The aim here is to find the biaxial strain in the (001) plane at which the in-plane stress of Mn3Ga2Co6Si (I4/mmm) reaches -1.0 GPa within 0.2 GPa, using MACE-MPA-0 calculations in MACE. Runs are available at -1, -0.5, +0.5 and +1 % and at no other settings, which means the setting in question can only be one of these.

The initial run is made at -1 % and gives -1.9 GPa. It is known that more stretching needs more tensile stress. With the current value too low, this pointed the search toward -0.5 %, and the run there gave -1.0 GPa. The run at -0.5 %, with -1.0 GPa, meets the target of -1.0 GPa, and the search ends after two runs.